# Selecting from crystals that contain cadmium on the basis of maximum zone-centre phonon frequency without LO shift

Here 11 crystals that contain cadmium are searched for a maximum zone-centre phonon frequency without LO shift of 338.96 cm⁻¹, within 5.00 cm⁻¹, with one candidate at a time calculated by PET-OMAD-S+D3(BJ) in UPET.

The following table gives the known mean atomic mass of each candidate.

| candidate | mean atomic mass (u) |
|---|---|
| Mg2ZnCdSe4 (P3m1) | 68 |
| MgZnCd2Se4 (Amm2) | 79 |
| CdCu2SiTe4 (I-42m) | 97 |
| KYCd2Cl8 (Cm) | 53 |
| InCd2AgSe4 (I-42m) | 95 |
| Cd5Te2Se2S (R3m) | 101 |
| ZnCdHgS3 (Imm2) | 79 |
| CdZnS2 (P3m1) | 60 |
| Cd4TeSe2S (Pmm2) | 96 |
| ZnCdTe2 (P3m1) | 108 |
| Cd6SeS5 (P-4m2) | 76 |

Earlier results for crystals that contain cadmium show that those with a higher mean atomic mass mostly have a lower maximum zone-centre phonon frequency without LO shift, which guides the choice among these candidates. First comes MgZnCd2Se4, with a maximum zone-centre phonon frequency without LO shift of 307.79 cm⁻¹. Too low a result calls for a lower mean atomic mass, and Mg2ZnCdSe4, with 68 u, gives 320.36 cm⁻¹. That is too low, so a crystal with a lower mean atomic mass comes next: CdZnS2, whose mean atomic mass is 60 u. It gives 337.00 cm⁻¹. The crystal thus meets the target within the tolerance, and the search ended.